### Selecting among crystals of space group P4mm by electronic permittivity

This section identifies which of 9 crystals of space group P4mm reaches an electronic permittivity of 6.42 to within 0.10. Each candidate is calculated in turn with PBEsol in VASP 6.6.1. Earlier calculations provide the minimum direct gap of each candidate, listed as follows.

```
candidate   minimum direct gap (eV)
BaCaTi2O6                     2.273
Rb2Ca2SbAs                    1.478
HfSnO3                        1.994
CaTi2SnO6                     2.506
Mg2HfTiO6                     3.055
CsTlICl                       2.459
Ba2ZrTiO6                     2.405
CsKHCl                        3.186
Ti2GePbO6                     2.458
```

For crystals of space group P4mm, earlier results indicate that the electronic permittivity is mostly lower where the minimum direct gap is larger. This trend guides the search.

We start with BaCaTi2O6, which gives 6.20. Since the result falls short of the target, the next candidate has a smaller minimum direct gap. This is HfSnO3 (1.994 eV), which gives 6.41. It is the crystal that was looked for, and the search ends here.